The aim is to find, among 13 crystals that contain tin, one whose band gap is 4.860 eV within 0.200 eV. Candidates are done one at a time, with MVS in VASP. The structures were not relaxed with the method used here. They were relaxed with r2SCAN first.

The candidates and their known mean atomic mass are as follows:

| candidate | structure | mean atomic mass (u) |
|---|---|---|
| Cu2HgSnSe4 | I-42m | 95 |
| ZrSnO4 | Cmmm | 46 |
| TiSnO4 | Cmmm | 38 |
| AuSn4 | Ccce | 134 |
| AuSn | NiAs type | 158 |
| SiSn3O8 | P-4m2 | 43 |
| Mg2SnO4 | Imma | 33 |
| HfSnO4 | Cmmm | 60 |
| Cu4PdSn | F-43m | 80 |
| SiSn5N8 | Pm | 52 |
| Si3SnO8 | P-4m2 | 28 |
| Cu4AuSn | F-43m | 95 |
| InCu4Sn | F-43m | 81 |

Earlier results for crystals that contain tin show that a higher mean atomic mass mostly goes with a smaller band gap. This guides the choice among the candidates.

TiSnO4 goes first and gives 2.287 eV. This is below the target. A candidate with a lower mean atomic mass is needed, and Si3SnO8 (28 u) is chosen. It gives 4.836 eV. This is the crystal that was sought. The search ends.